Control of mean nearest-neighbour distance in AlP (zinc blende) by biaxial strain in the (111) plane

For AlP (zinc blende), the biaxial strain in the (111) plane is varied until the calculated mean nearest-neighbour distance equals 2.3711 Å within 0.0020 Å. All runs use SevenNet-l3i5 in SevenNet. Calculations are available only at the following settings: -2.4, -1.6, -0.8 and 0 %.

The starting point is 0 %. The result there is 2.3816 Å. The value so far is too high. Since stretching a crystal usually moves its atoms apart, the next run uses −1.6 %, which gives 2.3607 Å. From a straight line through the previous two points, the target should be reached at roughly −0.80 %. The next run, at −0.8 %, gives 2.3709 Å. The result agrees with the target of 2.3711 Å within the tolerance, so no further runs are needed.

For reference, the complete set of runs is tabulated below in the sequence in which they were carried out.

```
strain (%),mean nearest-neighbour distance (Å)
0,2.3816
-1.6,2.3607
-0.8,2.3709
```